**Search among crystals of space group R3m for a given effective electron mass**

The question here is which of 11 crystals of space group R3m has an effective electron mass of 0.29 mₑ, within 0.03 mₑ. I calculated the effective electron mass for one candidate at a time with rev-vdW-DF2 in VASP 6.6.1.

Earlier calculations give the minimum direct gap for every candidate, as shown below.

```
candidate  minimum direct gap (eV)
MgSn7O8                      1.041
GeBi2Se4                     0.351
NaBiHN                       1.938
TaPb3PO8                     2.915
WTe2                         1.113
InBi3S6                      0.745
AgPO3                        1.500
VPb3PO8                      3.179
NbPb3PO8                     2.924
GaBAsP                       1.113
Ge3SnSe3S                    0.351
```

Earlier results for crystals of space group R3m show that those with a larger minimum direct gap mostly have a larger effective electron mass, and I used this to guide the choice.

1. I began with AgPO3, which gave 0.43 mₑ.
2. The value was too high. MgSn7O8 has a smaller minimum direct gap (1.041 eV) and gave 0.84 mₑ.
3. MgSn7O8 did not follow the expected trend, and its result lies further from the target. Factors other than the minimum direct gap evidently play a part. To bring the value down, I chose GeBi2Se4, whose minimum direct gap is smaller at 0.351 eV. Its result was 0.27 mₑ.

Its value matches the target of 0.29 mₑ within the tolerance, so this is the crystal I was looking for.